How the volume per atom of Pb3O4 (P4_2/mbc) depends on share of Pb replaced by Sn: status of the search

This part concerns Pb3O4 (P4_2/mbc). Using MACE-MPA-0 calculations in MACE 0.3.16, I search for the share of Pb replaced by Sn at which its volume per atom is 18.7 Å³, give or take 0.1 Å³. For this question I am limited to the settings 0, 16.7, 66.7, 75 and 100 %, and I cannot place runs between them.

My first calculation was at 16.7 %. The result is 19.1 Å³. The result lies above the target. To find out which way to go, I added a run at 75 %, with a result of 18.4 Å³.

Fitting a line to the last two runs puts the target at about 50.0 %, so I went to 66.7 % as the nearest setting. It gives 18.7 Å³. With that, the target of 18.7 Å³ is met within the tolerance, after three runs in total.

The runs described in this report are summarised below in the order they were made.

| share replaced (%) | volume per atom (Å³) |
|---|---|
| 16.7 | 19.1 |
| 75 | 18.4 |
| 66.7 | 18.7 |